# Finding the biaxial strain in the (001) plane that gives AlPO4 (I-4) a target minimum direct gap

Runs with r2SCAN in VASP 6.6.1 are used to find the biaxial strain in the (001) plane at which the minimum direct gap of AlPO4 (I-4) equals 6.60 eV within 0.01 eV. Calculations are available only at the following settings: -2.25, -1.5, -0.75 and 0 %.

A first calculation at 0 % yields 6.49 eV. Starting at an extreme setting gave a value below the target. The remaining candidates therefore all lie on one side, and -1.5 % is tried next. The result is 6.56 eV. From the last two runs, a linear estimate gives about -2.36 %. The closest available setting, -2.25 %, yields 6.60 eV. With this value inside the tolerance, no further runs are needed.